# Tuning the maximum zone-centre phonon frequency without LO shift of LuBi (rock salt) through the strain along [001] under uniaxial stress

The question here is which strain along [001] under uniaxial stress brings the maximum zone-centre phonon frequency without LO shift of LuBi (rock salt) to 99.21 cm⁻¹ within 0.60 cm⁻¹. It is answered with PET-OMAD-S calculations in UPET. The choice is limited to -1.5, -1, -0.5 and 0 %, because runs were possible only at these settings.

We start at -0.5 %, which gives 102.90 cm⁻¹. Because the value is too high and one run gives no direction, a second calculation is done at -1 %. The result is 106.78 cm⁻¹. A straight line through the last two runs reaches the target at about -0.02 %. The nearest available setting is 0 %, which gives 98.93 cm⁻¹. The result lies close enough to 99.21 cm⁻¹ to count as a match, and the search stopped here.

The following table gives every run from this section in the order of calculation.

| strain (%) | max. phonon at Γ, no LO shift (cm⁻¹) |
|---|---|
| -0.5 | 102.90 |
| -1 | 106.78 |
| 0 | 98.93 |